We search 9 crystals of three elements for a Young's modulus of 446.37 GPa, within 10.00 GPa, and calculate the Young's modulus for one candidate at a time with PET-OMAD-S in UPET.

The following table shows the mean nearest-neighbour distance of the candidates, which earlier calculations provide.

| candidate | mean nearest-neighbour distance (Å) |
|---|---|
| In6AsP5 (Cm) | 2.55 |
| ZnIn2Se4 (I-4) | 2.50 |
| RuTeSe (Pmn2_1) | 2.51 |
| Nb4VC5 (R-3m) | 2.18 |
| SrHBr (P4/nmm) | 2.71 |
| In2Pt8P (P4/mmm) | 2.63 |
| Nb3CN2 (Amm2) | 2.09 |
| SiGe5N8 (R-3m) | 1.90 |
| Be5CdSe6 (P3m1) | 2.25 |

The choice follows a trend from earlier results. In crystals of three elements, the Young's modulus is mostly lower when the mean nearest-neighbour distance is larger. The search opens with Be5CdSe6, which gives 97.80 GPa. Because the result is too low, we move to a smaller mean nearest-neighbour distance and choose SiGe5N8 (1.90 Å). Its result is 441.02 GPa. This matches 446.37 GPa within the tolerance, so the search ends here after two runs.